**Finding the biaxial strain in the (100) plane that gives AlWMo2 (P2/m) the wanted volume per atom**

We look for the biaxial strain in the (100) plane that gives AlWMo2 (P2/m) a volume per atom of 15.854 Å³, within 0.030 Å³. Each run is an r2SCAN calculation in VASP 6.6.1. Pick the setting from this list: -1.6, -0.8, 0, +0.8 and +1.6 %. Other values cannot be run.

The search starts at 0 %, with a result of 15.518 Å³. The value so far is too low. Since stretching a crystal usually gives it more volume, we move to +0.8 %. It gives 15.678 Å³. A straight line through the last two points crosses the target near +1.68 %. The closest setting we can run is +1.6 %. It gives 15.841 Å³. That meets the target of 15.854 Å³. No more runs are needed.